**Finding the right volume per atom among crystals of the NiAs type**

We look for a volume per atom of 12.5 Å³, within 0.5 Å³, among 9 crystals of the NiAs type. The volume per atom is calculated with r2SCAN in VASP 6.6.1, one candidate at a time.

Each candidate comes with a known mean atomic mass, listed here:

```
candidate  mean atomic mass (u)
PtSb                        158
NaI                          75
BeS                          21
GaAs                         72
NiSb                         90
PdSb                        114
PtPb                        201
NaCl                         29
SiC                          20
```

To choose, we use what earlier results show for crystals of the NiAs type. Those with a higher mean atomic mass mostly have a larger volume per atom as well. We start with SiC. The result is 8.3 Å³. We are below the target. So we look for a higher mean atomic mass. NaI, at 75 u, gives 33.7 Å³. A straight line through the last two results puts the target at a mean atomic mass of about 29 u. Of the crystals left, NaCl comes nearest, at 29 u. It gives 21.9 Å³. Too high. The next candidate should have a lower mean atomic mass. We choose BeS, whose mean atomic mass is 21 u, and get 12.4 Å³. That is close enough to 12.5 Å³. This crystal is the one we wanted.